One candidate at a time, the minimum direct gap of 14 crystals that contain gallium is calculated with LDA in the unnamed plane-wave code until one lies within 0.10 eV of 1.61 eV.

For every candidate, the known mean atomic mass is given in the following table.

```
candidate	mean atomic mass (u)
Y3GaInN5 (R3m)	52.13
GaInP2 (P3m1)	61.62
AlGa2P3 (Cc)	43.23
Ga2InP3 (Cc)	57.86
Ga5As3P2 (R3m)	63.53
GaIn3O6 (R3)	51.02
GaCuO2 (R-3m)	41.32
GaCuO2 (P6_3/mmc)	41.32
Ga2In2Se3S (P3m1)	79.76
Ga2SeS (P-6m2)	62.62
LiGaO2 (P6_3/mmc)	27.17
GaAgTeSe (I2_12_12_1)	96.04
Sc3GaN4 (Cmmm)	32.58
ScAlGa2O6 (Cm)	30.74
```

The choice draws on earlier results for crystals that contain gallium: those with a higher mean atomic mass mostly show a smaller minimum direct gap.

A first calculation, for GaCuO2 (R-3m), yields a minimum direct gap of 1.91 eV. Since the result is above the target, the next candidate has a higher mean atomic mass. The choice is GaIn3O6 (51.02 u), which gives 1.64 eV. Its value matches the target of 1.61 eV within the tolerance, so the search ends here.